### Crystals that contain silver: selection by minimum direct gap

Among 13 crystals that contain silver, a crystal is sought whose minimum direct gap equals 0.6 eV, within 0.1 eV. Each candidate is calculated in turn with PBEsol in VASP.

For each candidate, the formation energy is known from earlier calculations and is given here.

| candidate | formation energy (eV/atom) |
|---|---|
| Al2CuAgS4 (I-4) | -0.79 |
| AlGaAg2O4 (C2/m) | -1.56 |
| InAgPt3O8 (R3m) | -0.72 |
| CuAgO (Cmme) | -0.27 |
| KAlAgF5 (Pmmm) | -2.72 |
| CdAg2SiTe4 (I-42m) | -0.12 |
| MgAgPO4 (Cmcm) | -2.06 |
| In2Ag3BiO6 (C2/m) | -1.00 |
| Ba2LaAg5Te6 (C2/m) | -0.82 |
| CuAgO (P4_322) | -0.26 |
| K2AgBr3 (P-3m1) | -1.34 |
| La4GaAgO8 (C2/m) | -2.74 |
| GaInAg2O4 (P2/m) | -1.19 |

Earlier results for crystals that contain silver show that those with a higher formation energy mostly have a smaller minimum direct gap, and this guides the choice. Calculation begins with CuAgO (Cmme), which gives 0.3 eV. Because the last result is too low, InAgPt3O8 is chosen next for its lower formation energy, -0.72 eV/atom. It yields 0.7 eV. With this value inside the tolerance, the search is complete after two runs.